To find a crystal among 14 crystals of space group R3 with a band gap of 3.1 eV (within 0.1 eV), candidates were calculated one after another at the PBE level using VASP. The crystal structures used in these calculations had previously been relaxed at the PBEsol level. The table below gives the known mean atomic mass for all candidates.

```
candidate	mean atomic mass (u)
TiNiBi2Te6	129.0
NaLiNb2O6	31.2
CrFe3Si4	41.5
NbCr2AlS6	41.6
HfZn2SiO6	43.3
LaScFeBiO6	54.5
La2TiBiO6	63.1
Si7Ge	33.7
CrRu3Si4	58.4
Al3InO6	29.2
CdPO3	38.3
Cr2AlCuTe6	96.0
NaNb2CuO6	36.8
MgTiCdSnO6	39.9
```

The choice among the candidates is guided by earlier results for crystals of space group R3, in which a higher mean atomic mass mostly came with a smaller band gap. We began with LaScFeBiO6, whose band gap comes out as 0.8 eV. Since the result falls short of the target, we moved to a lower mean atomic mass and calculated Al3InO6 (29.2 u), obtaining 3.8 eV. A linear estimate from the last two results places the target near a mean atomic mass of 35.1 u. The closest remaining candidate is Si7Ge, with 33.7 u. It gives 0.0 eV. Being too low, this led us to a candidate with a lower mean atomic mass, namely NaLiNb2O6 (31.2 u), for which the calculation gives 3.1 eV. As this value agrees with 3.1 eV within the tolerance, this is the crystal sought, and the search ends here.